The aim here is to find, among 9 crystals of space group P3m1 that contain oxygen, one with a maximum atomic spin moment of 0.601 μB to within 0.010 μB. Each candidate is calculated in turn using PBE in Quantum ESPRESSO 7.5. From earlier calculations, we have the following values of density of states near the Fermi level for the candidates.

```
candidate,DOS within 0.2 eV of the Fermi level (states/eV per atom)
CdCu2O3,0.8
CdCu3O4,1.0
ZnCuO2,0.6
ZnCd2CuO4,0.5
LaTiBi2O6,0.4
LaLu2TiO6,0.2
LaTiO3,0.5
BeNiO2,0.2
GaCuO2,0.4
```

Among crystals of space group P3m1 that contain oxygen, earlier results indicate that the density of states near the Fermi level and the maximum atomic spin moment tend to move in opposite directions. This is used to guide the choice.

We begin with CdCu2O3, whose maximum atomic spin moment comes out as 0.457 μB.

The value falls short, so we move to ZnCuO2, with a lower density of states near the Fermi level of 0.6 states/eV per atom, and obtain 0.493 μB.

That is too low, so we turn to a crystal with a lower density of states near the Fermi level: ZnCd2CuO4, whose density of states near the Fermi level is 0.5 states/eV per atom. It gives 0.400 μB.

Here the trend fails: ZnCd2CuO4 lands further from the target, so factors other than the density of states near the Fermi level must play a part. The search goes on. With the result below the target, we try LaTiBi2O6, whose density of states near the Fermi level of 0.4 states/eV per atom is lower. Its result is 0.605 μB.

This is the crystal we were looking for, so the search stops here.